**Search among crystals of space group P4/mmm that contain bismuth for a given transverse speed of sound**

Goal: find which of 13 crystals of space group P4/mmm that contain bismuth has a transverse speed of sound of 1.1 km/s, within 0.1 km/s. The transverse speed of sound is calculated for one candidate at a time with PBEsol in VASP.

Known mean atomic mass of each candidate:

| candidate | mean atomic mass (u) |
|---|---|
| LuBi2ClO4 | 86.55 |
| La2BiSb | 152.14 |
| Sc2BiSb | 105.16 |
| LuBi2BrO4 | 92.10 |
| BaSrBiCl | 117.34 |
| YBi2ClO4 | 75.79 |
| BaPd2Bi2 | 153.63 |
| SrCa2BiN | 78.15 |
| LuBi2IO4 | 97.98 |
| Y2BiAs | 115.43 |
| CaMg2BiN | 62.34 |
| CaPbBi2 | 166.31 |
| LuGa2BiO6 | 61.94 |

In crystals of space group P4/mmm that contain bismuth, mean atomic mass is a useful guide, since earlier results mostly pair a higher mean atomic mass with a lower transverse speed of sound.

BaSrBiCl is calculated first and gives 1.7 km/s. That is too high, so the next candidate should have a higher mean atomic mass: BaPd2Bi2, with 153.63 u, which gives 1.6 km/s. The value lies above the target. A higher mean atomic mass is called for, and CaPbBi2, at 166.31 u, gives 1.1 km/s. This is the crystal sought, and the search ends.